### Candidates with a given minimum direct gap from crystals that contain lithium

Among 10 crystals that contain lithium, one with a minimum direct gap within 0.070 eV of 1.140 eV is sought. Calculations with PBEsol in VASP 6.6.1 are run for one candidate at a time.

Listed below is the formation energy of the candidates, as found in earlier calculations.

| candidate | formation energy (eV/atom) |
|---|---|
| LiIO4 (I4_1/a) | -0.753 |
| Li2CuAgS2 (P-6m2) | -0.601 |
| Rb3LiO2 (Pn-3m) | -0.921 |
| BaLiAs (P6_3/mmc) | -1.004 |
| Li2TaNbO6 (P4/m) | -2.639 |
| Li4NF (R-3m) | -1.184 |
| Li2YBiS4 (C2/m) | -1.342 |
| Li2WSnO6 (R3) | -2.106 |
| LiAuBr2 (R-3m) | -0.706 |
| LiInTl2Cl6 (P4/mmm) | -1.196 |

Among crystals that contain lithium, a higher formation energy has mostly gone with a smaller minimum direct gap in earlier results, and the search uses this as a guide.

The first candidate is Li2WSnO6, and its minimum direct gap comes out as 3.010 eV. With the result too high, LiAuBr2 follows, having a higher formation energy of -0.706 eV/atom. It gives 1.135 eV. That makes it the crystal sought, and the search stops after two runs.